The question is which share of In replaced by Ga brings the band gap of InAs (zinc blende) to 0.6 eV, within 0.1 eV. Calculations with r2SCAN in the unnamed code answer it. The available settings are 25, 50, 75 and 100 %. No others can be run.

First setting: 100 %. Result: 1.0 eV. The first setting lay at the edge of the range. The resulting value was too high. The search could only continue in one direction. It continued with 75 %. The value there is 0.6 eV. This is within the tolerance. The search ends.